The target is an effective electron mass of 0.697 mₑ for La2ScAlO6 (I4/m), with a tolerance of 0.004 mₑ. The setting varied is the biaxial strain in the (001) plane. Each run uses PBE in Quantum ESPRESSO 7.5. The atomic positions and cell shapes were taken from a prior r2SCAN relaxation. Runs were possible only at the settings 0, +1, +2 and +3 %.

Run one is at +3 %, with a result of 0.772 mₑ. Since the first setting lies at one end of the range, a result that is too high leaves only one side open. The search moves to +1 %. This run gives 0.707 mₑ.

The last step went the right way but not far enough. The next run is at 0 %, further on. It gives 0.685 mₑ. Between 0 % and +1 % there is no further setting to try. The target of 0.697 mₑ falls between their results, yet neither is close enough. Of the two, +1 % comes closest with 0.707 mₑ. A straight line through both results crosses the target at roughly +0.5 %.